Which of 12 crystals of space group P3m1 has a density of states near the Fermi level of 0.170 states/eV per atom, within 0.010 states/eV per atom? We calculate the density of states near the Fermi level for one candidate at a time with PBE in GPAW. The structures used here come from an earlier relaxation with rev-vdW-DF2.

Each candidate's mean atomic mass is already known. It is listed below.

| candidate | mean atomic mass (u) |
|---|---|
| Zr2Si3GeC4 | 38.7 |
| TiWSe2S2 | 75.6 |
| AuGe2SbO5 | 60.4 |
| PtMoSnS6 | 66.9 |
| Si3Ge2PbC2 | 57.6 |
| Si2Ge3C3 | 38.8 |
| Ge3Se5S | 71.6 |
| ZnGe2SnTe5 | 107.5 |
| Ta2Si3GeC4 | 56.7 |
| TaSi3Ge2C2 | 54.3 |
| VWTe3Se | 116.1 |
| Pb3SeC | 142.5 |

In earlier results for crystals of space group P3m1, the mean atomic mass and the density of states near the Fermi level mostly rise together. A higher mean atomic mass points to a higher density of states near the Fermi level. This guides the search.

Candidate 1 is Si3Ge2PbC2, with a result of 0.186 states/eV per atom. This is too high. So a crystal with a lower mean atomic mass is next: TaSi3Ge2C2, with 54.3 u. It gives 0.215 states/eV per atom. Against the rule of thumb, TaSi3Ge2C2 moved away from the target. Other factors than mean atomic mass matter too. We go on. Since the result is too high, we moved to a lower mean atomic mass and calculated Si2Ge3C3 (38.8 u), obtaining 0.194 states/eV per atom. Too high. We pick a candidate with a lower mean atomic mass, Zr2Si3GeC4 (38.7 u). The result is 0.172 states/eV per atom. This is the one that was looked for. The search stops after four runs.